Calculations with PBE in SIESTA determine at which biaxial strain in the (110) plane the density of Sr2ZrHfO6 (I4/m) reaches 6.64 g/cm³ within 0.01 g/cm³. Runs exist for -3, -2, -1 and 0 % and for no other setting.

At 0 %, the first run yields 6.36 g/cm³.
As stretching a crystal usually lowers its density and the result so far is too low, the search moves to −2 %, giving 6.55 g/cm³.
A linear estimate from the last two runs puts the target at about −2.9 %. The nearest setting available is −3 %, which gives 6.64 g/cm³.
The target of 6.64 g/cm³ is thus met within tolerance, after three runs.